Finding a target shear modulus among crystals of space group Cm that contain oxygen

Among 12 crystals of space group Cm that contain oxygen, one with a shear modulus of 64 GPa, within 2 GPa, is sought. Calculations use PBEsol in the unnamed plane-wave code, for one candidate at a time. Earlier calculations provide the formation energy for each candidate, as listed in the table.

\begin{tabular}{lr}
\hline
candidate & formation energy (eV/atom) \\
\hline
TaNbGa2O8 & -2.448 \\
Mg2ZrTi3O10 & -3.113 \\
In4Te5O & -0.373 \\
Mg2ZnCd3O6 & -1.593 \\
Zn2AlAgS3O & -0.965 \\
Mg2Zn3CdO6 & -1.769 \\
Sc2NbSbO8 & -2.727 \\
MgZn4S2O3 & -1.350 \\
Sc2SiGeO7 & -2.921 \\
MgZn4CdO6 & -1.578 \\
AlGa3O6 & -2.219 \\
La4C4SO3 & -1.601 \\
\hline
\end{tabular}

Earlier results for crystals of space group Cm that contain oxygen show that those with a higher formation energy mostly have a lower shear modulus. This guides the choice of candidate.

The first candidate is In4Te5O. Its shear modulus comes out at 11 GPa. This is too low. So a crystal with a lower formation energy is next: TaNbGa2O8, with a formation energy of -2.448 eV/atom. It gives 65 GPa. This is the crystal that was looked for. The search took two runs.